The question is which of 14 crystals of space group Pmm2 reaches a bulk modulus of 246 GPa, within 8 GPa. Each candidate is calculated in turn, with MACE-MPA-0 in MACE. For each candidate, earlier calculations provide the volume per atom. These values are listed below.

\begin{tabular}{lr}
\hline
candidate & volume per atom (Å³) \\
\hline
NaAgGeO3 & 14.930 \\
LiNbSO & 15.977 \\
BaHf2PbO6 & 14.761 \\
AlGaIn2Sb4 & 32.836 \\
BaSn2PbO6 & 14.529 \\
Fe5Ni4AgPt2 & 12.858 \\
TaWMo2P4 & 14.457 \\
Ta3Nb3Sn2 & 18.767 \\
Al2GaInSb4 & 31.280 \\
ZrHfTi2N4 & 10.724 \\
Zr4Hf3Sn & 22.683 \\
NiCu2Pt & 12.730 \\
FeNi2Pt & 12.527 \\
Fe3CoNi5Pd3 & 12.489 \\
\hline
\end{tabular}

Earlier data on crystals of space group Pmm2: volume per atom and bulk modulus mostly move in opposite directions. So a larger volume per atom points to a lower bulk modulus. This guides the selection.

1. AlGaIn2Sb4 is calculated first. The bulk modulus is 46 GPa.
2. This is too low. The next choice is NiCu2Pt, whose volume per atom is smaller, at 12.730 Å³. It gives 168 GPa.
3. The last result is too low, so the search moves to a smaller volume per atom. ZrHfTi2N4 (10.724 Å³) gives 252 GPa.

ZrHfTi2N4 gives 252 GPa. This meets the target of 246 GPa, after three runs.